Finding the strain along [100] under uniaxial stress at which Si3Ge (Cm) reaches a set volume per atom

Question: which strain along [100] under uniaxial stress gives Si3Ge (Cm) a volume per atom of 20.59 Å³, within 0.01 Å³? It is answered by runs with Tersoff in LAMMPS. Runs can be done only at -0.5, 0, +0.5 and +1 %.

Starting at 0 %, the result is 20.64 Å³. Known from physics: stretching a crystal usually gives it more volume. With the current value too high, the search moves to -0.5 % and obtains 20.59 Å³. Since this lies within the tolerance of the target value, no further runs are needed.